## Reaching a wanted Grüneisen parameter in NiSi2 (fluorite) by adjusting the pressure

Our aim is to find the pressure at which NiSi2 (fluorite) has a Grüneisen parameter of 1.575, within 0.005. To this end we carry out a series of PBEsol calculations in VASP. The only settings at which we can run the calculation are 0, 4, 8, 12 and 16 GPa.

The search opens with a run at 0 GPa, which gives 1.658. The first run was made at one end of the range of settings, and its value came out too high. Only settings on one side of it are left to try, so we turn next to 8 GPa, which gives 1.573.

That falls within the tolerance, so no further runs are needed, and the search is complete after two runs. Between the runs, interpolation puts the point of exactly 1.575 near 7.81 GPa.